The target was a mean nearest-neighbour distance of 2.8361 Å, within 0.0030 Å, for KLuAg8Sb4 (C2/m), to be reached by choosing the pressure. The calculations were done with PBE in the unnamed code. Only 0, 1.5, 3, 4.5 and 6 GPa were available as settings for the runs.

At 0 GPa, the first result was 2.8961 Å. At this point the result was too high. It is known that pressure usually brings the atoms closer together, so the search moved to 3 GPa. This gave 2.8629 Å. The straight line through the two latest points met the target at about 5.4 GPa. At 6 GPa, the nearest available setting, the result was 2.8364 Å. The result matched the target of 2.8361 Å within the tolerance, and no further runs were made.